Screening crystals that contain nickel for a target mean nearest-neighbour distance

Among 10 crystals that contain nickel, one is wanted with a mean nearest-neighbour distance of 2.3261 Å, give or take 0.0300 Å. The mean nearest-neighbour distance comes from PET-OMat-S calculations in UPET, run for one candidate at a time. For every candidate, the mean atomic mass is known in advance. Here it is:

\begin{tabular}{lr}
\hline
candidate & mean atomic mass (u) \\
\hline
FeNi3Pt (I4mm) & 85.40 \\
NiRuWMo (Pmm2) & 109.89 \\
Ni3Pd (P-6m2) & 70.62 \\
NiMo (WC type) & 77.32 \\
Co4Ni3W (P-4m2) & 74.46 \\
Mn3Co3Ni2N2 (P-4m2) & 48.70 \\
Ni3C (R-3c) & 47.02 \\
ZnNiSn8 (C222) & 107.38 \\
TiNiSi4 (R-3m) & 36.48 \\
AlNiAg (I4mm) & 64.52 \\
\hline
\end{tabular}

As a guide, earlier results show that crystals that contain nickel with a higher mean atomic mass mostly have a larger mean nearest-neighbour distance. The search starts with ZnNiSn8, which gives 2.7568 Å. To bring the value down, a crystal with a lower mean atomic mass is needed. AlNiAg, with a mean atomic mass of 64.52 u, gives 2.5304 Å. Since the result is above the target, a crystal with a lower mean atomic mass comes next. Mn3Co3Ni2N2, at 48.70 u, gives 2.0117 Å. After three runs, the search ends without a match. The results so far and the rule that guided the search point to a mean atomic mass between 48.70 u and 64.52 u, but none of the untried candidates falls in that range. The closest result was that of AlNiAg, at 2.5304 Å.